A sequence of runs with r2SCAN in VASP 6.6.1 is carried out to identify the biaxial strain in the (001) plane at which the band gap of FeS2 (Pnnm) equals 1.297 eV within 0.020 eV. The settings considered here are restricted to -2, -1, 0, +1 and +2 %.

The first run, at −1 %, yields 1.388 eV. The value is too high. To determine which way the setting should be changed, a further run is performed at +1 %, which gives 1.212 eV. A linear estimate from the last two runs places the target near 0.0 %. The closest setting available is 0 %, and it yields 1.299 eV. With this value, the target of 1.297 eV is met within the tolerance, so the search was ended after three runs.